# Biaxial strain in the (001) plane as a control on the strain normal to the plane of Ba2LaCu3O7 (Pmmm)

This search looks for the biaxial strain in the (001) plane that brings the strain normal to the plane of Ba2LaCu3O7 (Pmmm) to 1.16 % within 0.20 %. All runs use PBEsol in VASP. Runs are possible at -3, -1.5, +1.5 and +3 % only, so the answer has to be one of these settings.

With the setting at +3 %, the first result is −2.20 %. It is known that a crystal that is stretched in a plane usually gets thinner across it. With the current value too low, this points to +1.5 %, and the result there is −1.16 %. Drawing a straight line through the last two results puts the target at about −1.8 %. Of the available settings, −1.5 % is nearest, and it gives 1.29 %. With this value inside the tolerance, the search stops after three runs.